For BaTi2PbO6 (Amm2), the strain along [010] under uniaxial stress is sought at which the volume per atom comes to 12.624 Å³ (within 0.010 Å³). The runs use PBEsol in Quantum ESPRESSO 7.5. The accessible settings are limited to 0, +0.8, +1.6 and +2.4 %.

At 0 % the first run gives 12.489 Å³. The result so far is too low. As stretching a crystal usually gives it more volume, the search moves to +0.8 %, which yields 12.559 Å³. Drawing a straight line through the last two results puts the target near +1.54 %. The run at +1.6 %, the nearest setting, gives 12.630 Å³. This lies within the tolerance of the target, so no further run is needed. Total: three runs.